Looking for the strain along [001] under uniaxial stress that gives Al2Cu (I4/mcm) the wanted c-axis Drude plasma energy

We want the c-axis Drude plasma energy of Al2Cu (I4/mcm) at 9.36 eV, within 0.01 eV, and need the strain along [001] under uniaxial stress that gets us there. Method: PBEsol, program: VASP. The available settings are limited to -1.2, 0, +1.2 and +2.4 %, and the answer must be sought among these.

At −1.2 % the first run comes out at 9.07 eV. First run was at the edge of the available settings, and the value fell short. That leaves only settings on one side to try. Running +1.2 % next: 9.27 eV. Going by a linear estimate, about +2.3 %. The nearest setting is +2.4 %, giving 9.36 eV. Close enough to 9.36 eV, so we're done.

The table below collects the runs above, oldest first.

| strain (%) | c-axis Drude plasma energy (eV) |
|---|---|
| −1.2 | 9.07 |
| 1.2 | 9.27 |
| 2.4 | 9.36 |